The question addressed here is which of 13 crystals that contain nickel has a density of 7.34 g/cm³, within 0.20 g/cm³. The density is calculated with r2SCAN in the unnamed plane-wave code for one candidate at a time. The table below lists the candidates together with their mean atomic mass, which is already known.

```
candidate   structure  mean atomic mass (u)
Sr2Ni2S5O        Amm2                 46.89
Fe3CoNi8         Pmmm                 58.00
NiCu4Sn            C2                 71.93
Ta8Ni3Pt       I4_122                151.56
Al2NiCu        P4/mmm                 44.05
NiB              Cmcm                 34.75
NiCu2            Cmcm                 61.93
CoNiAsP         P-3m1                 55.88
Zn3Ni3Ge2        Pmm2                 64.68
V3Co2NiSi3       P3m1                 45.96
Al2NiPt        I4/mmm                 76.93
Al4NiMo        I4/mmm                 43.76
FeNi3Si8         Cmmm                 38.05
```

Among crystals that contain nickel, a higher mean atomic mass has mostly gone together with a higher density in earlier results, which provides a guide for the search. The first crystal calculated is V3Co2NiSi3, which gives 5.73 g/cm³. The result lies below the target, so the next candidate should have a higher mean atomic mass. This is NiCu2, whose mean atomic mass is 61.93 u, and it yields 9.30 g/cm³. From a straight line through the last two results, the target should correspond to a mean atomic mass of roughly 53.16 u, and the nearest remaining candidate, CoNiAsP with 55.88 u, gives 7.19 g/cm³. The search therefore ends with this crystal, which matches the target of 7.34 g/cm³ after three runs.